**Sr2HfTiO6 (P4/mmm): setting the lattice parameter c through the choice of pressure**

The aim was a lattice parameter c of 7.969 Å for Sr2HfTiO6 (P4/mmm), to within 0.004 Å, by adjusting the pressure. The calculations used PET-OMat-S in UPET. The available settings are limited to 0, 1.5, 3, 4.5 and 6 GPa, so the answer has to be taken from among these.

At 0 GPa, the calculation gives 8.048 Å. At this point the result is too high. It is known that pressure usually shortens the lattice parameters, so the search moves to 3 GPa. This gives 8.001 Å.

Drawing a straight line through the two most recent points puts the target near 5.0 GPa, so the next run is at 4.5 GPa, the closest setting available, and it yields 7.979 Å. That moved toward the target without reaching it. Continuing in the same direction to 6 GPa gave 7.958 Å. This concludes the search without success. The results for 4.5 GPa and 6 GPa lie on either side of the target of 7.969 Å, and no setting exists between them, but both miss the tolerance. Closest is 4.5 GPa, which gives 7.979 Å. Linear interpolation puts the target at approximately 5.2 GPa.

For reference, the table below lists all runs described above, in the order in which they were made.

| pressure (GPa) | c (Å) |
|---|---|
| 0 | 8.048 |
| 3 | 8.001 |
| 4.5 | 7.979 |
| 6 | 7.958 |